## Search over biaxial strain in the (100) plane for a given volume per atom of TeO2 (P4_12_12)

The aim is to find the biaxial strain in the (100) plane at which the volume per atom of TeO2 (P4_12_12) reaches 14.66 Å³, to within 0.03 Å³. This is answered with PET-OMAD-S calculations in UPET. The set of permitted settings is limited to -3, -1.5, 0, +1.5 and +3 %, and any run must use one of these.

Run one is made at 0 % and gives 14.51 Å³.
The value so far is too low. Since stretching a crystal usually gives it more volume, the next setting lies on the side this indicates, and +3 % gives 14.82 Å³.
On a linear estimate from the two most recent runs, the target lies near +1.5 %. A run at +1.5 %, the nearest available setting, gives 14.64 Å³.
This is within tolerance of the target, so the search ends here.